## Isotopically pure lattice thermal conductivity at 300 K across crystals of three elements: finding a suitable candidate

Among 11 crystals of three elements, we want the one whose isotopically pure lattice thermal conductivity at 300 K lies within 1 W/(m K) of 37 W/(m K). We calculate the isotopically pure lattice thermal conductivity at 300 K for one candidate at a time with r2SCAN, using the unnamed code. For each candidate we already have the Debye temperature from previous calculations, as listed here:

```
candidate  structure  elastic Debye temperature (K)
GaAlAs2         P3m1                            370
GaAlAs2        P-4m2                            373
Ga2SbP         P-4m2                            336
Ga3SbAs2       I-4m2                            316
InCuSe2        P-4m2                            233
Si3GeO8         C2/m                           1062
Cu2GeTe3        Imm2                            228
CdSiAs2        I-42d                            302
LiAlO2      P4_12_12                            692
ZrHf3O8         P2/m                            511
ZnCdO2         P-4m2                            281
```

Earlier results for crystals of three elements show that those with a higher Debye temperature mostly have a higher isotopically pure lattice thermal conductivity at 300 K. We use this to guide the choice of the next candidate.

Starting with GaAlAs2 (P-4m2), we obtain 46 W/(m K). That is above the target, so the next candidate should have a lower Debye temperature: Cu2GeTe3, whose Debye temperature is 228 K. It gives 9 W/(m K). A straight line through the last two results suggests a Debye temperature near 338 K. Ga2SbP, at 336 K, is the nearest remaining candidate and yields 29 W/(m K). According to a straight line through the two most recent results, the target corresponds to a Debye temperature of about 379 K. The candidate closest to this value is GaAlAs2 (P3m1), with 370 K, and it produces 37 W/(m K). This is close enough to the target, and the search among the candidates ends here after four runs.